**Search among crystals that contain lead for a wanted band gap**

Question: which of 8 crystals that contain lead has a band gap of 1.59 eV, within 0.08 eV? The band gap is calculated for one candidate at a time with HISS in the unnamed code. Geometries come from an earlier relaxation with r2SCAN+rVV10. The table gives the known mean atomic mass of each candidate.

```json
[
  {"candidate": "PbO", "structure": "P4/nmm", "mean atomic mass (u)": 111.60},
  {"candidate": "AgPbSeBr", "structure": "P4/nmm", "mean atomic mass (u)": 118.49},
  {"candidate": "PbO", "structure": "P6_3mc", "mean atomic mass (u)": 111.60},
  {"candidate": "GePb3Se4", "structure": "Pm", "mean atomic mass (u)": 126.26},
  {"candidate": "GePb3Se4", "structure": "C2/m", "mean atomic mass (u)": 126.26},
  {"candidate": "GePb3Se4", "structure": "R-3m", "mean atomic mass (u)": 126.26},
  {"candidate": "PbSe", "structure": "P4/nmm", "mean atomic mass (u)": 143.09},
  {"candidate": "AgPbBrO", "structure": "P4/nmm", "mean atomic mass (u)": 102.74}
]
```

The choice of candidate relies on earlier results for crystals that contain lead, in which a higher mean atomic mass mostly came with a smaller band gap.

First run on PbSe: 0.74 eV. A lower mean atomic mass should raise the result. Candidate GePb3Se4 (Pm) (126.26 u) gives 0.72 eV. GePb3Se4 (Pm) does not follow the rule of thumb: its result is further from the target. Other factors besides the mean atomic mass play a part. Being below the target, this result points to a crystal with a lower mean atomic mass. AgPbSeBr, whose mean atomic mass is 118.49 u, gives 0.00 eV. Contrary to the expected trend, AgPbSeBr ends up further from the target. The mean atomic mass does not account for everything. Since the value is below the target, AgPbBrO follows, with its lower mean atomic mass of 102.74 u. It gives 1.63 eV. This crystal is the one sought. Search complete.